### Selecting from crystals of space group C2/m by density

Target: a density of 3.9 g/cm³, within 0.1 g/cm³, among 8 crystals of space group C2/m. Candidates are run one by one with rev-vdW-DF2 in CP2K 2026.2.

The candidates and their known mean atomic masses:

| candidate | mean atomic mass (u) |
|---|---|
| NbSnSe4 | 88 |
| TiPtSe4 | 93 |
| ZrPtSe4 | 100 |
| PtSn3Se8 | 99 |
| HfPtSe4 | 115 |
| NaN3 | 16 |
| Ge6Te2SeS3 | 72 |
| BaSe3 | 94 |

Earlier results show a pattern for crystals of space group C2/m. Those with a higher mean atomic mass mostly also have a higher density, which guides the next pick.

First: NbSnSe4, with a density of 5.8 g/cm³.

The result exceeds the target, so the search moves to a lower mean atomic mass: Ge6Te2SeS3 (72 u) yields 5.1 g/cm³.

That is too high, so a crystal with a lower mean atomic mass is next: NaN3, at 16 u. It gives 1.9 g/cm³.

After three runs, the search stops without a result. The results so far and the rule behind the search put the mean atomic mass of the wanted crystal between 16 u and 72 u. No untried candidate lies in that range. The closest result was Ge6Te2SeS3, with 5.1 g/cm³.